### Screening crystals of space group P-62m that contain silicon for a chosen formation energy

The search covers 13 crystals of space group P-62m that contain silicon, with a formation energy of -0.98 eV/atom, within 0.03 eV/atom, as the aim. One candidate at a time is calculated with r2SCAN in GPAW. For each candidate the volume per atom is known from earlier calculations and appears in the following table.

| candidate | volume per atom (Å³) |
|---|---|
| V10Si3Sn3 | 15.0 |
| Ti3Co3Si2Sn | 14.0 |
| ZrRuSi | 15.9 |
| Pd3Pt3Si2Ge | 14.9 |
| Ti3Co3Si2Ge | 13.0 |
| HfRhSi | 15.7 |
| Ti3Co3Si2Pb | 14.3 |
| V10Si3Ge3 | 13.6 |
| HfReSi | 15.7 |
| V10Si3Pb3 | 15.6 |
| Pt2Si | 14.6 |
| ZrMoSi | 16.8 |
| Ti3Pt3Si2Ge | 15.2 |

Since earlier results for crystals of space group P-62m that contain silicon mostly pair a larger volume per atom with a lower formation energy, the search is steered accordingly. Starting with HfReSi, the result is -0.84 eV/atom. Since the result is too high, ZrRuSi is taken next, with its larger volume per atom of 15.9 Å³. It gives -1.00 eV/atom. This crystal is therefore the one sought, found after two runs.